### Selecting from crystals of space group I-4 by transverse speed of sound

The search covers 11 crystals of space group I-4 and seeks a transverse speed of sound of 1.68 km/s, within 0.10 km/s, using PET-OMat-S in UPET for one candidate after another.

The following table gives the volume per atom of each candidate from earlier calculations.

| candidate | volume per atom (Å³) |
|---|---|
| Cd2SiSnP4 | 23.9 |
| Si4SnC5 | 11.5 |
| ZrSi4GeN8 | 11.0 |
| GaInCdSiAs4 | 25.7 |
| Si9Sn | 21.6 |
| HfSi4GeN8 | 11.0 |
| TiSi4GeN8 | 10.6 |
| VGaCu2Se4 | 22.5 |
| ZnGaInTe4 | 33.3 |
| NaLaW2Se8 | 28.8 |
| Li2AlGaTe4 | 30.7 |

Among crystals of space group I-4, a larger volume per atom mostly goes with a lower transverse speed of sound, according to earlier results. The search uses this to choose candidates. Starting with GaInCdSiAs4, the search obtains 2.46 km/s. That is too high, so the next candidate has a larger volume per atom: Li2AlGaTe4, with a volume per atom of 30.7 Å³. It gives 1.82 km/s. By a linear estimate, the target corresponds to a volume per atom of about 31.8 Å³. Of the candidates left, ZnGaInTe4 with 33.3 Å³ comes closest and returns 1.73 km/s. This crystal meets the target of 1.68 km/s, so no further candidate follows.